# Thickness of a film with (010) faces and the mean nearest-neighbour distance of Ta3CN2 (Amm2)

At which thickness of a film with (010) faces does the mean nearest-neighbour distance of Ta3CN2 (Amm2) reach 2.071 Å, within 0.003 Å? Calculations with PET-MAD-S 1.6 in UPET answer this. We can compute results at 4.6, 9.2, 13.8 and 18.4 Å, and at no other setting.

At 13.8 Å, the first run yields 2.063 Å. The result falls short of the target. We need a second point to find the direction. At 4.6 Å we get 2.011 Å.

This moved away from the target. We turn to the other side, at 18.4 Å. The result is 2.070 Å. The result lies within the tolerance. No further runs are needed.